## Finding the strain along [100] under uniaxial stress at which Nb6C5 (C2/m) reaches a target uniaxial stress

To find the strain along [100] under uniaxial stress that gives Nb6C5 (C2/m) a uniaxial stress of -7.307 GPa (within 1.000 GPa), I ran a series of PBE calculations in Quantum ESPRESSO. Of all the settings one might want, only -2.4, -1.2, +1.2 and +2.4 % can actually be computed.

I started at +1.2 %, which gives 4.336 GPa. Here it helps to recall that more stretching needs more tensile stress. The value is currently too high, so the next run uses -1.2 % and gives -4.561 GPa. A straight line through the last two runs reaches the target at about -1.9 %. The nearest available setting is -2.4 %, which gives -9.346 GPa. The neighbouring settings -2.4 % and -1.2 % give results on either side of -7.307 GPa, but both miss the tolerance, and there is nothing in between to try. The better of the two is -2.4 %, with -9.346 GPa. Linear interpolation between them suggests the target would be reached at about -1.9 %.

Here are all the runs described above, in the order they were made:

| strain (%) | uniaxial stress (GPa) |
|---|---|
| 1.2 | 4.336 |
| -1.2 | -4.561 |
| -2.4 | -9.346 |